This search looks for the biaxial strain in the (001) plane that brings the in-plane stress of Si2Pb (C2/m) to 1.73 GPa within 0.20 GPa. All runs use PBE in Quantum ESPRESSO. The available settings are -1.6, -0.8, +0.8 and +1.6 %, and runs at settings in between are not possible.

Starting at −0.8 %, the calculation gives −0.84 GPa.

So far the result is too low. It is known that more stretching needs more tensile stress. Following this, the search moves to +1.6 % and obtains 1.60 GPa. Being within the tolerance, this result concludes the search.